This section finds, by r2SCAN calculations in VASP, the biaxial strain in the (001) plane at which the strain normal to the plane of CsOs2O6 (Fd-3m) comes within 0.200 % of −2.390 %. Calculations are available only at -3, -1.5, +1.5 and +3 %.

The first run, at +1.5 %, gives −1.152 %.

The result is too high. The next setting, +3 %, was taken on the side indicated by the fact that a crystal that is stretched in a plane usually gets thinner across it. It gave −2.262 %.

The deviation from the target −2.390 % is within the tolerance, so the search stops here.